The density of ScGa3O6 (Cm) versus the biaxial strain in the (001) plane, and where it meets the target

The question is at which biaxial strain in the (001) plane the density of ScGa3O6 (Cm) reaches 5.56 g/cm³, within 0.01 g/cm³. I answered it with calculations using GFN1-xTB in tblite. Keep in mind that calculations could only be done for 0, +0.8, +1.6 and +2.4 %.

At 0 %, the first calculation comes out at 5.63 g/cm³. Given that stretching a crystal usually lowers its density and that the result is too high, +1.6 % is next. That run returned 5.51 g/cm³. The last two results, joined by a straight line, hit the target at roughly +0.93 %. So next is +0.8 %, giving 5.57 g/cm³. At +0.8 %, with 5.57 g/cm³, the target of 5.56 g/cm³ is met. In total it took three runs.